We look for the biaxial strain in the (11-20) plane that brings the density of ZnO (wurtzite) to 5.390 g/cm³, allowing a deviation of 0.008 g/cm³. Each run uses MACE-MPA-0 in MACE. Only the settings -1, 0, +1 and +2 % are available for the runs, so the answer has to be one of these.

At -1 %, the first calculation gives 5.491 g/cm³.

The value so far is too high. Since stretching a crystal usually lowers its density, the next setting to try is 0 %, which gives 5.442 g/cm³.

From a straight line through the two latest points, the target should be near +1.1 %. At +1 %, the nearest possible setting, we get 5.391 g/cm³.

Since this value lies within the tolerance, no further run is needed.